## Locating the biaxial strain in the (100) plane that yields a desired strain normal to the plane for ZrO2 (P2_1/c)

At which biaxial strain in the (100) plane does the strain normal to the plane of ZrO2 (P2_1/c) reach -0.70 %, within 0.10 %? We answer this with PET-MAD-S 1.6 calculations in UPET 0.3.1. The accessible settings are restricted to -1.6, -0.8, +0.8 and +1.6 %.

The first run, at -1.6 %, gives 1.11 %. The value obtained so far is too high. It is known that a crystal that is stretched in a plane usually gets thinner across it, so the search moves to -0.8 % and obtains 0.57 %. From a straight line through the last two runs, the target lies near +1.08 %. Running at the nearest setting, +0.8 %, yields -0.64 %. With -0.64 % at +0.8 %, the target is reached. In total, three runs were needed.